We search 14 crystals that contain titanium for a volume per atom of 20.9 Å³, allowing a deviation of 0.5 Å³. The calculations, one candidate at a time, use MS0 in VASP. The following table shows the known mean atomic mass of all candidates.

```
candidate	structure	mean atomic mass (u)
Ti4CN3	Cmmm	30.69
MgTiO3	R-3	24.03
HfTiGe	P4/nmm	99.66
TiO2	I4_1/amd	26.62
HfTiSe4	P2_1	90.37
HfTiN2O	I4mm	54.07
TiSnO4	I-4m2	38.43
Ti2N2O	Cmc2_1	27.95
Hf3TiSe8	P1	101.26
ZrTiO4	I-4m2	33.85
ZrTiGe	P4/nmm	70.57
TiRu	CsCl type	74.47
TiSe2	P2_1/c	68.60
TiAu	CsCl type	122.42
```

For crystals that contain titanium, earlier results suggest that a higher mean atomic mass mostly goes with a larger volume per atom. This trend helps us decide which candidate to try next. The calculation for Ti2N2O, our first candidate, yields 16.5 Å³. Since we are below the target, the next candidate should have a higher mean atomic mass. We choose TiSe2, whose mean atomic mass is 68.60 u, and get 21.1 Å³. That makes this crystal the one sought, and no further candidates need to be checked.